# Screening crystals that contain titanium for a chosen formation energy

The task: among 13 crystals that contain titanium, find one with a formation energy of -2.793 eV/atom, give or take 0.100 eV/atom. Each candidate is calculated separately with PBE, using VASP.

To guide the choice, we use the mean atomic mass, which is known for all candidates:

| candidate | structure | mean atomic mass (u) |
|---|---|---|
| Ti3VO8 | Cm | 27 |
| BaSr2TiSn2O9 | P-3m1 | 49 |
| NaLaTi2S6 | Amm2 | 45 |
| Ba4Ti5PbO15 | P4/mmm | 49 |
| TiGeO4 | Pnc2 | 31 |
| ZrTi3 | Imm2 | 59 |
| TiAg3 | Imm2 | 93 |
| ZrHfTi2Si4Ge4 | C2 | 64 |
| TiCo6Mo | P4/mmm | 62 |
| La2TiFeO6 | Fm-3m | 48 |
| TiCr2Si6 | C222 | 36 |
| Ti2ZnCdSe2C2 | Pmm2 | 57 |
| TiAlInCu | P4mm | 63 |

To choose the next candidate, we use a trend from earlier results for crystals that contain titanium: where the mean atomic mass is higher, the formation energy is mostly higher too.

We start with TiAlInCu, which gives -0.174 eV/atom.

Since the result exceeds the target, the next candidate has a lower mean atomic mass. This is TiGeO4 (31 u), which gives -2.302 eV/atom.

That's above the target. Next is Ti3VO8, whose mean atomic mass is lower at 27 u, and it gives -2.873 eV/atom.

That matches the target of -2.793 eV/atom, so the search ends with this crystal.